Screening crystals of space group Cmcm for a given value of minimum direct gap

The task is to find, among 10 crystals of space group Cmcm, a crystal whose minimum direct gap lies within 0.20 eV of 1.33 eV. Candidates are calculated one after the other with PBEsol in GPAW 26.7.0.

Each candidate's mean atomic mass is known beforehand and is shown in the following table.

| candidate | mean atomic mass (u) |
|---|---|
| NaBCl4 | 29 |
| K2SeOF4 | 31 |
| NaBBr4 | 59 |
| KY2CuS4 | 51 |
| MgTi2O5 | 25 |
| SrBiBrO2 | 82 |
| K2TeOF4 | 37 |
| KAuO2 | 67 |
| Rb2AgSb | 100 |
| NaBF4 | 18 |

Since earlier results for crystals of space group Cmcm show that those with a higher mean atomic mass mostly have a smaller minimum direct gap, the mean atomic mass of each candidate offered a guide to where its minimum direct gap would lie.

The first candidate is NaBF4, and its minimum direct gap comes out as 8.22 eV.

This is above the target, and Rb2AgSb is chosen next for its higher mean atomic mass of 100 u. It yields 1.23 eV.

This crystal is the one that was looked for, and the search ends after two runs.